The target is a transverse strain of 0.16 % for SrZrPd2Bi2 (R3m), with a tolerance of 0.03 %. The setting varied is strain along [1-100] under uniaxial stress. Each run is a PET-OMAD-S calculation in UPET. Only -1, -0.5, +0.5 and +1 % can be used as settings.

Starting at +1 % gives a value of -0.32 %.

So far the result is too low. Since a crystal that is stretched in one direction usually shrinks across it, the search moves to +0.5 %. The value there is -0.16 %.

A linear estimate from the last two runs puts the target near -0.50 %. The run is made at -0.5 %, the closest available setting. The result is 0.18 %.

The result meets the target within the tolerance. No further runs are needed.